Calculations with SevenNet-0 in SevenNet were used to find the pressure giving CoPd (R-3m) a mean nearest-neighbour distance of 2.637 Å, within 0.001 Å. Runs were possible only at the following settings: 0, 1.5, 3, 4.5 and 6 GPa.

The run at 0 GPa came first and gave 2.650 Å. With the value so far too high, the search moved to the side indicated by the physics, because pressure usually brings the atoms closer together. The run at 1.5 GPa gave 2.643 Å.

A linear estimate from the last two runs put the target at about 2.8 GPa. The run was made at 3 GPa, the nearest available, and gave 2.636 Å. The result fell within the tolerance, and no further runs were needed.